Matching the lattice parameter a of ZrHf3O8 (I-42m) to a target value through the share of Hf replaced by Ti

The aim is a lattice parameter a of 5.0460 Å for ZrHf3O8 (I-42m), within 0.0100 Å. The share of Hf replaced by Ti required is searched for with r2SCAN in VASP. No settings other than 0, 33.3, 66.7 and 100 % were considered in the runs.

The first calculation, at 100 %, results in 4.8596 Å. The first run was made at the extreme setting and gave a value that is too low, so only settings on one side remain. The next run, at 66.7 %, gives 4.9513 Å. Linear estimation from the last two results gives about 32 %. At 33.3 %, the nearest setting available, 5.0136 Å is obtained. The last step went the right way but not far enough, so 0 %, further on, is tried next. It gives 5.0509 Å. The target of 5.0460 Å is met within the tolerance, and the search is stopped.